We want to find the strain along [100] under uniaxial stress at which YRu2ReSi2 (Cmmm) has a transverse strain of 0.469 %, give or take 0.050 %. The runs use PBE in VASP. Calculations are possible at -2, -1, +1 and +2 %, and at no other settings.

We start at +2 % and get -0.437 %.

The current result is too low. It is known that a crystal that is stretched in one direction usually shrinks across it, so the search continues with -1 %. This gives 0.240 %.

Going by a straight line through the two latest results, the target should be at roughly -2.0 %. So we take -2 %, the nearest available, and obtain 0.499 %.

That is close enough to 0.469 %, and the search ends after three runs.